### Biaxial strain in the (110) plane as a control on the volume per atom of Al5CuWMo (P4/mmm)

At which biaxial strain in the (110) plane would the volume per atom of Al5CuWMo (P4/mmm) come to 14.51 Å³, within 0.05 Å³? We answered this with SevenNet-l3i5 runs in SevenNet 0.13.0. Runs were possible only at -3, -1.5, 0, +1.5 and +3 %.

Starting at 0 %, we obtained 14.78 Å³.
The result so far was too high. It is known that stretching a crystal usually gives it more volume, so -3 % was chosen next and gave 14.31 Å³.
A straight line through the last two runs reached the target at about -1.7 %. The nearest available setting was -1.5 %, which gave 14.53 Å³.
This was within the tolerance, and the search ended after three runs.